We look for a density of 6.5 g/cm³, within 0.3 g/cm³, among 14 crystals that contain molybdenum. Each candidate gets its own PBE calculation in GPAW 26.7.0. The following table gives the mean atomic mass, known in advance, for all candidates:

```
candidate      structure  mean atomic mass (u)
MoSO        half-Heusler                  48.0
Co3Ni3WMo           P3m1                  79.1
TiMoN               P3m1                  52.6
Ti2AlMo          Heusler                  54.7
HfTiMoN3            P3m1                  60.7
Ni6WMo             P-6m2                  79.0
Ta2CoMo          Heusler                 129.2
WMo                 Cmmm                 139.9
HfTi2MoSi4          Pmm2                  60.3
VMoC               I-4m2                  53.0
AlMo6Si             Pm-3                  78.8
VMo                 Cmmm                  73.4
Ti2CoMo             P2/m                  62.7
MoB4                Immm                  27.8
```

Among crystals that contain molybdenum, those with a higher mean atomic mass mostly have a higher density. We use this trend to choose the next candidate. First comes VMo. The calculated density is 8.3 g/cm³. This is too high. The next candidate should have a lower mean atomic mass. Ti2AlMo, at 54.7 u, gives 5.7 g/cm³. The result is below the target, so we pick a crystal with a higher mean atomic mass. This is HfTiMoN3, with 60.7 u. It yields 9.6 g/cm³. Since the result is too high, the next choice is HfTi2MoSi4, with a lower mean atomic mass of 60.3 u. The calculation gives 6.4 g/cm³. This is within the tolerance. The search is complete.